The aim here is to find the share of S replaced by Se at which HgS (zinc blende) has a volume per atom of 29.28 Å³, to within 0.20 Å³. The runs were done with RPBE+D3 in VASP. Calculations are available only at the following settings: 0, 25, 50, 75 and 100 %.

The search begins at 0 %, which gives 26.33 Å³. The first run sat at one end of the available settings and its value came out too low. That leaves only the settings on one side, so the next run uses 50 %, which gives 28.18 Å³. A straight line through the last two runs reaches the target at about 80 %. The nearest available setting is 75 %, which gives 29.15 Å³. This is within the tolerance of the target, so the search stops here after three runs.